Finding the pressure that gives NiRuSi4 (R-3m) a chosen mean nearest-neighbour distance

The question is at which pressure the mean nearest-neighbour distance of NiRuSi4 (R-3m) reaches 2.3183 Å, within 0.0020 Å. We answer it with PBEsol calculations in GPAW. Each run must use one of the settings 0, 2, 4 and 8 GPa. Other settings are not available.

At 0 GPa, the first calculation gives 2.3550 Å.

Known from physics: pressure usually brings the atoms closer together. With the current value too high, the search moves to 2 GPa and obtains 2.3450 Å.

A straight line through the last two runs reaches the target at about 7.3 GPa. The nearest available setting is 8 GPa, which gives 2.3186 Å.

The target is reached within the tolerance after three runs, and the search is complete.